This entry records a search for the thickness of a film with (010) faces at which MgZnCd2S4 (Cm) attains a minimum direct gap of 2.19 eV to within 0.03 eV, using PBEsol in VASP. Calculations for this entry are available only at 4, 6, 8 and 10 Å.

The first run, at 4 Å, gives 2.78 eV. Too high at the extreme setting, so the next run moves inward. At 6 Å the result is 2.45 eV. Since the target has not yet been reached, the search continues in the same direction to 8 Å, where the result is 2.34 eV. The last step went the right way but not far enough, so the next run is at 10 Å, further on, and gives 2.18 eV. The value is close enough to the target of 2.19 eV, which ends the search after four runs.

The table that follows lists each of these runs in turn, in the order they were made.

| thickness (Å) | minimum direct gap (eV) |
|---|---|
| 4 | 2.78 |
| 6 | 2.45 |
| 8 | 2.34 |
| 10 | 2.18 |